Using VASP with PBEsol, we screen 9 films with (10-10) faces that contain lead one by one for a work function of 4.132 eV within 0.030 eV.

The mean nearest-neighbour distance of each candidate is known from earlier calculations, as listed below.

| candidate | crystal structure | film | mean nearest-neighbour distance (Å) |
|---|---|---|---|
| CaCdPb(10-10) | P-62m | 13.3 Å | 3.06 |
| Fe5Ge3Pb2(10-10) | – | 7 Å, Pb at the surface | 2.45 |
| Rh7Sn2Pb5(10-10) | – | 11 Å, Sn at the surface | 2.69 |
| Rh7Si2Pb5(10-10) | – | 11 Å, Si at the surface | 2.54 |
| Mg2Pb(10-10) | CdI2 type | 11.7 Å | 3.04 |
| Mg5Pb(10-10) | P-62m | 9.6 Å | 3.10 |
| Rh7Ge2Pb5(10-10) | – | 11 Å, Ge at the surface | 2.59 |
| RhPb(10-10) | P6/mmm | 6.5 Å | 2.72 |
| Mg10CdPb(10-10) | P-62m | 4.8 Å | 3.08 |

Guided by earlier results, in which films with (10-10) faces that contain lead with a larger mean nearest-neighbour distance mostly show a smaller work function, the search proceeds accordingly. Mg2Pb(10-10) is tried first, with a work function of 3.629 eV. This is too low, so a crystal with a smaller mean nearest-neighbour distance follows: RhPb(10-10) (2.72 Å), giving 4.124 eV. This crystal is the one sought, and the search ends.